The aim of this part of the work was to locate the strain along [010] under uniaxial stress for which the volume per atom of MgPb (Pmma) equals 25.194 Å³ within a tolerance of 0.010 Å³. The calculations were carried out with PBEsol in VASP. Since runs are possible only at -1, 0, +1 and +2 %, the answer is restricted to these values.

The first calculation, at 0 %, gives 25.240 Å³.

It is known that stretching a crystal usually gives it more volume. As the current result was too high, this pointed to -1 % as the next setting, and the run there gave 25.194 Å³.

The result is thus within the tolerance, and the search concluded after two runs in total.